The task is to find the strain along [001] under uniaxial stress at which the band gap of ZrHfTi2O8 (Pmm2) reaches 2.61 eV, within 0.01 eV. Each run is an r2SCAN+SOC calculation in the unnamed code. Before these calculations, all structures had been relaxed with PBEsol. The set of permitted settings is limited to 0, +1.2, +2.4 and +3.6 %.

The search starts at 0 %, where the result is 2.46 eV.

Only settings on one side of the first run remain, since that run sat at the end of the range and fell below the target. Running +1.2 % gives 2.51 eV.

The last two runs define a straight line that meets the target at about +3.6 %. The nearest possible setting, +3.6 %, yields 2.61 eV.

This is within the tolerance of the target, and the search ends after three runs.